A crystal with a chosen transverse speed of sound among crystals that contain tin

Among 11 crystals that contain tin, which one has a transverse speed of sound of 2.633 km/s to within 0.100 km/s? I find out by calculating candidates one by one with SevenNet-0, in SevenNet 0.13.0. For each candidate, the table gives its volume per atom from earlier calculations.

| candidate | structure | volume per atom (Å³) |
|---|---|---|
| Sn2BiSbO7 | Imma | 13.825 |
| Ba3Nb2SnO9 | P-3m1 | 14.649 |
| CaMg2Sn2S5 | I4/mmm | 22.413 |
| BaCaSn2O6 | Amm2 | 14.091 |
| K2Si2Sn2O7 | P-3m1 | 16.548 |
| SiGeSnO6 | Cc | 13.139 |
| BaGa4Sn | P3m1 | 24.985 |
| Li2SnTe3 | Cc | 32.699 |
| ZrHfSn2O8 | P-1 | 12.850 |
| SnO2 | I4_1/amd | 14.239 |
| Ni3Ag3Au2Sn4 | P2/m | 18.007 |

In earlier results for crystals that contain tin, crystals with a larger volume per atom mostly had a lower transverse speed of sound. I rely on this when picking the next candidate.

1. I start with ZrHfSn2O8 and obtain 3.471 km/s.
2. Since the result lies above the target, I choose a candidate with a larger volume per atom. It is K2Si2Sn2O7 (16.548 Å³), and the result is 2.564 km/s.

With this result the crystal matches the target, and I stop.